The minimum direct gap of SiO2 (P6_222) should reach 7.787 eV, within 0.010 eV. The biaxial strain in the (10-10) plane needed for this is found from HSE06@PBE calculations in GPAW 26.7.0. All structures come from an earlier relaxation with r2SCAN. Calculations are available only at the following settings: -1.2, 0, +1.2 and +2.4 %.

At 0 %, the first run yields 7.727 eV. Since the value is too low and its trend unknown, a second run is made at +2.4 %. It yields 7.510 eV. A straight line through the two latest runs gives about -0.7 %. Rounded to the nearest setting, -1.2 %, the run yields 7.789 eV. This is within the tolerance, which ends the search after three runs.

All runs, in the order performed, are collected in the table below.

```
strain (%),minimum direct gap (eV)
0,7.727
2.4,7.510
-1.2,7.789
```